We're looking among 17 crystals of two elements for one with a longitudinal speed of sound of 5.292 km/s, give or take 0.100 km/s. Each candidate is calculated with MACE-MPA-0 in MACE 0.3.16, one after the other.

Earlier calculations give us the mean nearest-neighbour distance for each candidate. They are collected here:

```
candidate   structure  mean nearest-neighbour distance (Å)
CoCu            P-3m1                                2.475
NbTe4          P4/mcc                                2.899
YAs         rock salt                                2.922
Si7Sn5           P3m1                                2.504
TaMo2       CdI2 type                                2.754
YZn         CsCl type                                3.097
In3Te4          Fd-3m                                2.925
LaGe3      Cu3Au type                                3.148
Zn5Pt3           Pmm2                                2.629
CdO          wurtzite                                2.224
La2As          I4/mmm                                3.135
NbAu           P4/nmm                                2.870
GaP          wurtzite                                2.386
InSb        rock salt                                3.058
NiMo3            P2/m                                2.632
Co11Pd3          P3m1                                2.474
Mg2Ni          I4/mcm                                2.654
```

So for crystals of two elements, the earlier results suggest a rule: when the mean nearest-neighbour distance is larger, the longitudinal speed of sound is mostly lower. We use that to pick candidates.

For the first run we take YAs and get 5.121 km/s.

The result is below the target, so we pick a crystal with a smaller mean nearest-neighbour distance, namely NbAu at 2.870 Å, and get 3.767 km/s.

Against what the rule of thumb suggests, NbAu takes us further from the target, which shows the mean nearest-neighbour distance isn't the whole story. Since that's too low, we look for a smaller mean nearest-neighbour distance. For CoCu the mean nearest-neighbour distance is 2.475 Å, and the result is 5.219 km/s.

That is within the tolerance, so this crystal is the one we were looking for, found after three runs.